# The pressure at which InCu2Au (F-43m) reaches the change in volume per atom I was after

Using PBEsol+D3(BJ) in GPAW, I looked for the pressure at which the change in volume per atom of InCu2Au (F-43m) equals -3.3 % to within 0.4 %. The settings available to me were limited to 4, 8, 12 and 16 GPa.

I started at 12 GPa and got -6.3 %.

Since the value is too low and one run cannot show the direction, I added a run at 8 GPa. It gives -4.5 %.

Drawing a straight line through the last two results, I expect the target near 5.3 GPa. I ran the closest available setting, 4 GPa, and got -2.4 %.

Here the search comes up empty. The results for 4 GPa and 8 GPa, two neighbouring settings, lie on either side of the target of -3.3 %, but both fall outside the tolerance. 4 GPa is the closer, giving -2.4 %, and a straight line between the two reaches the target near 5.7 GPa.